**Finding the pressure that gives YScAlN3 (Imm2) the lattice parameter a we want**

We now use CP2K 2026.2 and PBE to find out at what pressure the lattice parameter a of YScAlN3 (Imm2) comes to 3.1097 Å, allowing a tolerance of 0.0030 Å. Runs are possible at 0, 4, 8 and 12 GPa, and at no other settings in between or beyond these.

We begin at 0 GPa, which gives 3.1682 Å. With the value currently too high, we can use the fact that pressure usually shortens the lattice parameters. This points us to 8 GPa, which gives 3.1290 Å.

A straight line through the last two runs reaches the target at about 11.9 GPa. The nearest setting available is 12 GPa, which gives 3.1114 Å. This is within the tolerance, so the search ends here.